### Crystals that contain phosphorus: selection by Young's modulus

The search covers 10 crystals that contain phosphorus and seeks a Young's modulus of 87 GPa, within 8 GPa. Each step is one PET-MAD-S 1.6 calculation in UPET.

Earlier calculations give the volume per atom of each candidate:

| candidate | structure | volume per atom (Å³) |
|---|---|---|
| Al2Ga2Bi2SbP | C2 | 28.032 |
| Sc3AlGa4P8 | Fmm2 | 22.448 |
| WP | WC type | 14.517 |
| Al5Sb2P3 | R3m | 23.875 |
| Ta3NbAs2P2 | Cm | 16.570 |
| Hg2PbP2 | P-4m2 | 23.631 |
| MgSnAsP | R3m | 26.486 |
| ZnPbP2 | P-4m2 | 24.025 |
| AlB3As2P2 | R3m | 14.539 |
| AlGa3SbP3 | Amm2 | 22.401 |

In earlier results for crystals that contain phosphorus, volumes per atom and Young's moduli mostly move in opposite directions. A larger volume per atom thus suggests a lower Young's modulus.

For Al2Ga2Bi2SbP, the first candidate, the Young's modulus is 76 GPa. Since the value is too low, the next candidate has a smaller volume per atom: MgSnAsP, with 26.486 Å³. Result: 56 GPa. MgSnAsP moved the result away from the target, against the rule of thumb. So volume per atom is not all that counts. The search continues. To raise the result, the next crystal has a smaller volume per atom: ZnPbP2, 24.025 Å³, giving 82 GPa. This crystal meets the target 87 GPa, and the search ends.